**Selecting from crystals of two elements by maximum zone-centre phonon frequency without LO shift**

Which of the 14 crystals of two elements reaches a maximum zone-centre phonon frequency without LO shift of 241.2 cm⁻¹, within 20.0 cm⁻¹? To answer this, RPBE calculations in GPAW are run for one candidate at a time.

Listed below is the volume per atom of every candidate, as obtained in earlier calculations.

| candidate | structure | volume per atom (Å³) |
|---|---|---|
| TaGe | zinc blende | 25.7 |
| BeS | zinc blende | 15.0 |
| BeO | zinc blende | 7.3 |
| BeSe | zinc blende | 17.9 |
| MgF2 | fluorite | 10.8 |
| Al2Pt | antifluorite | 17.9 |
| YBi | rock salt | 32.6 |
| CdTe | wurtzite | 37.6 |
| SiC | P6_3mc | 10.7 |
| BeTe | zinc blende | 23.4 |
| InN | wurtzite | 16.4 |
| GaN | wurtzite | 12.4 |
| AuPd3 | Cu3Au type | 16.5 |
| NiSi2 | fluorite | 13.8 |

Earlier results for crystals of two elements show that those with a larger volume per atom mostly have a lower maximum zone-centre phonon frequency without LO shift, and this guides the choice. Starting with NiSi2, the calculation gives 307.2 cm⁻¹. The value lies above the target, so the search turns to a larger volume per atom and takes InN, at 16.4 Å³. This gives 529.5 cm⁻¹. With InN, the result moves away from the target, so the volume per atom cannot be all that matters. The search proceeds. Since the result is above the target, the next candidate has a larger volume per atom. The choice is TaGe (25.7 Å³), which gives 227.6 cm⁻¹. Its value matches the target of 241.2 cm⁻¹ within the tolerance, so the search ends here.